The question addressed here is which strain along [010] under uniaxial stress gives W2MoSi6 (Fmmm) a density of 8.659 g/cm³, with a tolerance of 0.006 g/cm³. The answer is obtained from PET-OMAD-S calculations in UPET 0.3.1. Calculations are available only at the following settings: -0.8, 0, +0.8 and +1.6 %.

Starting at 0 %, the value obtained is 8.742 g/cm³. With the value too high, the relation that stretching a crystal usually lowers its density determines the side on which to continue. The run at +1.6 % returns 8.657 g/cm³. As this lies within the tolerance, the search terminates here.